The aim is to find a crystal among 13 crystals that contain carbon whose Debye temperature is 214.7 K, accurate to 20.0 K. Candidates are run one at a time with LDA in VASP. For every candidate, the mean atomic mass is known in advance and is listed below.

| candidate | mean atomic mass (u) |
|---|---|
| Mg6SiTe2C (Fm-3m) | 44 |
| SiSnC2 (P-4m2) | 43 |
| Si2Pb3C (I-4m2) | 115 |
| VC (rock salt) | 31 |
| TiSiC2 (P3m1) | 25 |
| Ga2CS (P3m1) | 46 |
| Sc6In2CN (Fm-3m) | 53 |
| SiSn3C4 (P-43m) | 54 |
| TiSi2C3 (I-4m2) | 23 |
| SnC (zinc blende) | 65 |
| SiC (zinc blende) | 20 |
| WC (WC type) | 98 |
| Hf4C3N (Pm-3m) | 96 |

Among crystals that contain carbon, a higher mean atomic mass has mostly gone with a lower Debye temperature in earlier results. We use this to choose the next candidate.

The search begins with Sc6In2CN, giving 545.4 K. Too high, then, so we look for a higher mean atomic mass and pick Hf4C3N (96 u). The result is 575.1 K. Against the rule of thumb, Hf4C3N ends up further from the target. The mean atomic mass is therefore only part of the picture, and the search continues. Since the value is too high, a crystal with a higher mean atomic mass comes next. That is Si2Pb3C, at 115 u, and it yields 211.8 K. That matches the target of 214.7 K, and the search stops after three runs.